## Working out the thickness of a film with (001) faces needed for a given mean nearest-neighbour distance in MgSiO3 (C2/m)

We used VASP with PBEsol to work out which thickness of a film with (001) faces gave MgSiO3 (C2/m) a mean nearest-neighbour distance of 1.7006 Å, allowing 0.0004 Å either way. Only the settings 5.5, 11, 16.5 and 22.1 Å are admissible for the calculations.

We opened with a run at 16.5 Å. It returned 1.6995 Å.

The value so far was too low. One point could not tell us the direction, so a second run at 22.1 Å was needed, and it gave 1.7006 Å. So we had hit the target within the tolerance and stopped.